Search over biaxial strain in the (001) plane for a target maximum zone-centre phonon frequency without LO shift of HfSi2SnO8 (I-4m2)

The question addressed was at what biaxial strain in the (001) plane the maximum zone-centre phonon frequency without LO shift of HfSi2SnO8 (I-4m2) would be 977.3 cm⁻¹, with a tolerance of 3.0 cm⁻¹. It was answered by a series of PBE calculations in VASP. Runs were possible only at the following settings: -3.6, -2.4, -1.2 and 0 %.

The first run, at 0 %, gave 969.1 cm⁻¹.

Because the opening run sat at an extreme of the range and its result fell short of the target, the search continued from the one side left open. Setting −2.4 % was tried next and yielded 1006.8 cm⁻¹.

With the target enclosed by the runs at −2.4 % and 0 %, the next calculation was carried out at −1.2 % and yielded 986.3 cm⁻¹.

Between the neighbouring settings −1.2 % and 0 % the value passed the target of 977.3 cm⁻¹, yet both results remained outside the tolerance. Setting 0 % gave the closest value, 969.1 cm⁻¹, and a straight line through the two results reached the target near −0.6 %.